For 14 crystals of space group P3m1, MACE-MPA-0 calculations in MACE determine the density one crystal at a time until one matches 6.8 g/cm³ within 0.2 g/cm³. We already know the mean atomic mass of every candidate, as the following table shows.

| candidate | mean atomic mass (u) |
|---|---|
| Al2Ga2PN3 | 33.30 |
| In4B2Sb5N | 91.98 |
| ScGaBN3 | 27.92 |
| V3Co2NiSi3 | 45.96 |
| Cu2Au4Pd3Sb3 | 133.29 |
| HfW2Mo3C6 | 75.51 |
| TiTaSi2C4 | 41.63 |
| In3B3AsP5 | 50.56 |
| In6SbAs5 | 98.77 |
| Zr3Nb3C4 | 60.04 |
| MgHg3S2O2 | 90.27 |
| Al3NiAg | 49.50 |
| PdIrRuSi6 | 63.14 |
| GeSnPbC | 102.64 |

Among crystals of space group P3m1, a higher mean atomic mass mostly goes with a higher density, according to earlier results. The search uses this to pick candidates. We start with HfW2Mo3C6, whose density comes out as 11.7 g/cm³. The result exceeds the target. We pick ScGaBN3, with a lower mean atomic mass of 27.92 u, and obtain 4.4 g/cm³. A linear estimate from the last two results places the target near a mean atomic mass of 43.57 u. The closest remaining candidate is TiTaSi2C4, at 41.63 u, which yields 5.7 g/cm³. The last two results, joined by a straight line, point to a mean atomic mass of about 53.23 u. Of the candidates left, In3B3AsP5 lies closest with 50.56 u. It gives 4.4 g/cm³. Against the rule of thumb, In3B3AsP5 lands further from the target. The mean atomic mass alone does not decide the outcome. Since the value is too low, we move to a higher mean atomic mass and calculate PdIrRuSi6 (63.14 u), which yields 6.7 g/cm³. This is the crystal the search looks for, so the search stops.